Searching crystals of space group P6_3mc for a given minimum direct gap

Here we have 12 crystals of space group P6_3mc, and we want the one whose minimum direct gap is 4.452 eV, within 0.100 eV. We'll compute minimum direct gap candidate by candidate with G0W0@PBE in VASP. The structures themselves were relaxed beforehand with PBEsol.

What we do know up front is the mean atomic mass of every candidate:

| candidate | mean atomic mass (u) |
|---|---|
| TaGaC2 | 68.7 |
| SiPbC2 | 64.8 |
| NaSnN | 51.9 |
| KMgAs | 46.1 |
| MgHgS2 | 72.3 |
| LiCSN | 16.3 |
| ZnHgS2 | 82.5 |
| CdZnS2 | 60.5 |
| GeSiC2 | 31.2 |
| ZrSiC2 | 35.8 |
| HfSiC2 | 57.6 |
| GeC | 42.3 |

Here's a helpful pattern: among crystals of space group P6_3mc, the mean atomic mass and the minimum direct gap tend to move in opposite directions. A higher mean atomic mass mostly means a smaller minimum direct gap.

The first candidate is CdZnS2, which gives 2.311 eV. Since the result is below the target, we pick ZrSiC2 with its lower mean atomic mass of 35.8 u. That gives 1.171 eV. So ZrSiC2 took us further from the target, even though mean atomic mass said otherwise. Mean atomic mass is only a rough guide, and the search continues. Since the result is below the target, we pick LiCSN with its lower mean atomic mass of 16.3 u. That gives 7.143 eV. A straight line through the last two results puts the target at a mean atomic mass of about 25.1 u. The closest remaining candidate is GeSiC2, at 31.2 u, and it gives 4.495 eV. That matches the target of 4.452 eV within the tolerance, so this crystal is the one we wanted.